Reaching a target lattice parameter a in BaAlGeH (P3m1) by adjusting the share of Ge replaced by Si

The question is at which share of Ge replaced by Si the lattice parameter a of BaAlGeH (P3m1) reaches 4.2997 Å, within 0.0010 Å. Calculations with PBEsol in VASP 6.6.1 are used to answer it. No settings other than 0, 33.3, 66.7 and 100 % can be run.

The initial run is made at 66.7 % and gives 4.3087 Å. The target lies below this value. A second run at 33.3 % is needed to see which way the value moves. It returns 4.3180 Å. A linear estimate based on the two most recent runs gives about 99 %. The nearest setting available is 100 %, and the result there is 4.2995 Å. The target of 4.2997 Å is thus met within the tolerance. The search ends after three runs.

The table below lists all runs described above. They appear in the order in which they were made.

| share replaced (%) | a (Å) |
|---|---|
| 66.7 | 4.3087 |
| 33.3 | 4.3180 |
| 100 | 4.2995 |